At what pressure does the band gap of H5C7 (P2_1) reach 2.592 eV, within 0.020 eV? We answer this with LDA calculations in Quantum ESPRESSO 7.5. Before the calculations, the structures were relaxed using r2SCAN+D3(BJ). Only 0, 1.5, 3 and 6 GPa can be used as settings for the runs.

A first calculation at 0 GPa yields 2.747 eV.

Starting from an extreme setting gave a value above the target. That leaves only the settings on one side, and 3 GPa comes next, at 2.481 eV.

Drawing a straight line through the last two results suggests about 1.7 GPa. The nearest setting we can use is 1.5 GPa, giving 2.590 eV.

That is within the tolerance of the target, so the search stops here.